Using the pressure to bring the Poisson's ratio of AlSb (zinc blende) to a chosen value

We wanted to find the pressure at which AlSb (zinc blende) had a Poisson's ratio of 0.32, give or take 0.01. For that we ran PBEsol in Quantum ESPRESSO. Only the settings 0, 2, 4 and 6 GPa are admissible for the calculations.

At 6 GPa, the starting point, the calculation gave 0.34. That first run, at the outermost setting, gave a value that was too high. Nothing lay past it, so we went the other way to 4 GPa, and the result was 0.32. This result was close enough to the target of 0.32, and the search ended after two runs.